Using r2SCAN+D3(BJ) in VASP, I looked for the strain along [001] under uniaxial stress at which the volume per atom of WMo3S8 (Imm2) equals 17.671 Å³ to within 0.020 Å³. I could only run the calculations at -3, -2, -1 and 0 %, so the answer has to come from those settings.

My first run, at -1 %, gives 17.780 Å³.

So far the value was too high. It is well established that stretching a crystal usually gives it more volume, so the next setting to try was -2 %, and it gave 17.672 Å³. This is within the tolerance, so the search is over.